**Finding a target longitudinal speed of sound in crystals that contain sulfur**

The task is to find, among 13 crystals that contain sulfur, a crystal with a longitudinal speed of sound of 5.1 km/s, give or take 0.1 km/s. We compute the candidates one by one with Stillinger-Weber in LAMMPS 22 Jul 2025.

Known values of the mean atomic mass for the candidates:

| candidate | mean atomic mass (u) |
|---|---|
| Cd2Hg6Te6SeS (R3m) | 144 |
| Zn7Se2S5 (I-4m2) | 55 |
| Zn6Cd6Te2SeS9 (P31m) | 70 |
| Zn5CdSe4S2 (R3) | 68 |
| Zn3Cd3Se5S (P3m1) | 80 |
| ZnCd2HgS4 (Cm) | 77 |
| Zn5CdTe2Se3S (Cm) | 80 |
| Cd5TeSeS3 (R3m) | 86 |
| Cd3TeSeS (Cm) | 96 |
| CdHgTeS (Pmm2) | 118 |
| Cd4TeSeS2 (Pm) | 90 |
| Cd5Te2Se2S (R3m) | 101 |
| ZnCdHg2SeS3 (Pmm2) | 94 |

Earlier results show a trend for crystals that contain sulfur. A higher mean atomic mass usually comes with a lower longitudinal speed of sound. We choose candidates with this in mind.

The first candidate is ZnCdHg2SeS3. Its longitudinal speed of sound comes out as 3.8 km/s. Too low. Next is Zn7Se2S5, whose mean atomic mass is lower, at 55 u. The result is 5.2 km/s. This crystal fits, and the search is done after two runs.